The question is at which biaxial strain in the (0001) plane the effective electron mass of BaTiO3 (R3m) reaches 0.782 mₑ, within 0.050 mₑ. Calculations with PBEsol in VASP answer it. Only the settings -3, -1.5, 0 and +3 % are available for runs.

The search starts at 0 %. The value there is 1.019 mₑ. The target is lower. With one run only, the way to go is unclear. The next run is at +3 %. It gives 2.205 mₑ.

The search went the wrong way. Going to the other side, at −1.5 %, gives 0.814 mₑ. This lies within the tolerance, and the search ends.